# Finding the biaxial strain in the (0001) plane that gives CdGeP2 (R3m) the wanted strain normal to the plane

The goal is a strain normal to the plane of −1.83 % for CdGeP2 (R3m), within 0.20 %. We vary the biaxial strain in the (0001) plane and calculate each setting with PBEsol in VASP 6.6.1. We can run the calculations only at -3, -1.5, +1.5 and +3 %.

At −1.5 %, the first calculation yields 1.08 %.

So far the result is too high. We know that a crystal that is stretched in a plane usually gets thinner across it, so the next run uses +3 % and gives −1.90 %.

That is close enough to the target of −1.83 %, and the search ends.